This search looks for the pressure at which the band gap of BaGe3SnO9 (P-6c2) hits 3.11 eV to within 0.03 eV, using WC as implemented in SIESTA 5.4.2. Before these calculations, all structures had been relaxed with PBEsol. The setup allows runs at 0, 4, 8 and 16 GPa and at nothing in between.

The first run, at 0 GPa, gives 2.89 eV.

The first run sat at one end of the available range and came out too low, so only settings on one side remain. The next run uses 4 GPa and gives 3.12 eV.

That meets the target of 3.11 eV within the tolerance, so no further runs are needed.